## Picking one of the crystals of space group P6_3mc that contain sulfur by its band gap

Which of 11 crystals of space group P6_3mc that contain sulfur has a band gap of 1.12 eV, within 0.10 eV? We calculate the band gap with HSE06@PBE in GPAW, one candidate at a time. The atomic positions and cell shapes were relaxed in advance, using PBEsol.

We already know the mean atomic mass of all candidates, as the following table shows.

| candidate | mean atomic mass (u) |
|---|---|
| Cd2SeS | 84 |
| Zn2SeS | 60 |
| ZnPbS2 | 84 |
| ZnS | 49 |
| CdZnS2 | 60 |
| Mg2SeS | 40 |
| CdHgS2 | 94 |
| MgHgS2 | 72 |
| BeHgS2 | 68 |
| MgS | 28 |
| K6ZnS4 | 39 |

Among crystals of space group P6_3mc that contain sulfur, a higher mean atomic mass usually goes with a smaller band gap, according to earlier results. This helps us decide which candidate to try next.

1. The first candidate is ZnPbS2, and its band gap comes out at 1.30 eV.
2. The result is above the target. We therefore move to a higher mean atomic mass and try CdHgS2 (94 u), which gives 1.12 eV.

This is the crystal that meets the target, found after two runs.